Here is our question. Which of 8 crystals of space group Ia-3 has a band gap of 5.1 eV, within 0.2 eV? We calculate the band gap for one candidate at a time, using PBE in VASP.

Here is a table of the volume per atom for all candidates. The values come from earlier calculations.

| candidate | volume per atom (Å³) |
|---|---|
| In2O3 | 13.7 |
| Y2O3 | 15.1 |
| Sn | 33.3 |
| Cd3P2 | 24.4 |
| Lu2O3 | 14.3 |
| Cd3As2 | 26.9 |
| Ga2O3 | 10.4 |
| Al2O3 | 9.0 |

Earlier results for crystals of space group Ia-3 show a trend. Those with a larger volume per atom mostly have a smaller band gap. We use this to guide our choice.

1. We start with Cd3P2. The calculation gives 0.0 eV.
2. This falls short of the target. Next we look for a smaller volume per atom. We take Al2O3, whose volume per atom is 9.0 Å³. It yields 5.2 eV.

This crystal fits. The search is over.